**Finding the pressure at which TiTaO4 (Cmmm) reaches a target maximum atomic spin moment**

Target: a maximum atomic spin moment of 0.161 μB for TiTaO4 (Cmmm), within 0.030 μB. Setting to vary: pressure. Each value is calculated with PBEsol in GPAW. Only 0, 2.5, 5, 7.5 and 10 GPa can be used as settings.

First run: 2.5 GPa. Result: 0.309 μB. The result lies above the target. To see which way to move, we run at 5 GPa. The value there is 0.235 μB. A straight line through the last two runs reaches the target at about 7.5 GPa. The nearest available setting is 7.5 GPa. It gives 0.099 μB. Result: no setting works. 5 GPa and 7.5 GPa sit next to each other and bracket 0.161 μB. Neither is close enough. The nearest is 7.5 GPa at 0.099 μB. Interpolating linearly between them gives about 6.4 GPa.

The table lists all runs described above, in the order they were made.

| pressure (GPa) | max. spin moment of an atom (μB) |
|---|---|
| 2.5 | 0.309 |
| 5 | 0.235 |
| 7.5 | 0.099 |